# Target volume per atom: a search through crystals that contain titanium

The question is which of 12 crystals that contain titanium has a volume per atom of 22.30 Å³, within 0.50 Å³. The volume per atom is calculated with MACE-MPA-0+D3(BJ) in MACE 0.3.16, one candidate at a time.

The table lists the known mean atomic mass of each candidate.

```
candidate	mean atomic mass (u)
Li8TiO6 (P6_3cm)	13
ZrTiSe4 (P4/nbm)	76
YTiAl2O6 (I-42m)	29
BaZr2TiPb2O9 (P3m1)	62
LaTiNO2 (Pmma)	47
TiZnO3 (R3c)	32
TiO2 (Pbca)	27
HfTiI8 (C2)	124
Sr3Ti2SnO9 (Cmmm)	41
Mg2TiGeO6 (R3)	27
TiNiGe (Pnma)	60
Sr2HfTiO6 (P4/mmm)	50
```

The choice of candidates relies on earlier results for crystals that contain titanium. There, the volume per atom mostly rises with the mean atomic mass. Those with a higher mean atomic mass mostly have a larger volume per atom.

The first calculation is for TiNiGe. The result is 13.61 Å³. The last result is too low. A crystal with a higher mean atomic mass is next. This is ZrTiSe4, with a mean atomic mass of 76 u. It gives 22.25 Å³. The tolerance is met. This crystal is the result of the search.